# Choosing among crystals of two elements by formation energy

Using VASP with PBEsol, we calculate the formation energy of 9 crystals of two elements, one at a time, looking for a value of -2.85 eV/atom within 0.09 eV/atom.

Each candidate is listed below together with its mean atomic mass, which is known in advance.

| candidate | structure | mean atomic mass (u) |
|---|---|---|
| SiO2 | P3_121 | 20.0 |
| VPd2 | Immm | 87.9 |
| TaO4 | P4/mcc | 49.0 |
| V5Au | Cmmm | 75.3 |
| TaSi | Pnma | 104.5 |
| Ti3N | P6_322 | 39.4 |
| CuSn3 | Cu3Au type | 104.9 |
| Al3Ni | P-6m2 | 34.9 |
| SnF2 | P2_12_12_1 | 52.2 |

Previous work on crystals of two elements shows that a higher mean atomic mass mostly comes with a higher formation energy, which gives us a sensible order in which to try the candidates.

The search begins with SnF2, for which the result is -2.26 eV/atom.

This is too high, so the next candidate should have a lower mean atomic mass: Al3Ni, with 34.9 u. It gives -0.21 eV/atom.

The rule of thumb fails here: Al3Ni lies further from the target than before. The mean atomic mass is not all that counts, and the search continues. To bring the value down, we pick a crystal with a lower mean atomic mass: SiO2, at 20.0 u. This gives -2.88 eV/atom.

That is within the tolerance, so the search ends here after three runs.